# Search over biaxial strain in the (0001) plane for the wanted density of In2Ni3Au (P6/mmm)

For In2Ni3Au (P6/mmm), we are looking for the biaxial strain in the (0001) plane that gives a density of 10.229 g/cm³ within 0.020 g/cm³. Each run is an r2SCAN calculation in VASP. Runs are only possible at -2.4, -1.6, -0.8 and 0 %.

We started at 0 % and got 10.018 g/cm³.

Our current value is too low, and stretching a crystal usually lowers its density. That tells us which side to search, so the next setting was −1.6 %, giving 10.234 g/cm³.

This meets the target of 10.229 g/cm³ within the tolerance, and the search is finished.

Between the runs, the value would hit exactly 10.229 g/cm³ at roughly −1.563 %, going by interpolation.